This section looks for a band gap of 0.43 eV, to within 0.10 eV, among 9 crystals of space group Cm. The band gap of each candidate is computed separately with PBE in Quantum ESPRESSO. The table below gives the known mean atomic mass of every candidate.

| candidate | mean atomic mass (u) |
|---|---|
| LaAlO3 | 42.8 |
| Mg2HgO3 | 49.5 |
| Zr2HfGeO8 | 46.8 |
| GaIn2BN4 | 45.8 |
| AlGa4Sb2P3 | 64.2 |
| AlGa3Sb3P | 79.1 |
| Ga3In3Sb4As2 | 99.2 |
| TaNb2CN2 | 67.8 |
| W2MoSi5Ge | 75.2 |

Earlier results for crystals of space group Cm show that those with a higher mean atomic mass mostly have a smaller band gap. This trend guides the choice of candidates. For the first candidate, Mg2HgO3, the band gap comes out as 0.59 eV. Above the target, the search moves to a higher mean atomic mass and takes AlGa4Sb2P3 (64.2 u). This gives 0.49 eV. This crystal satisfies the tolerance and is the one looked for, and the search concludes after two runs.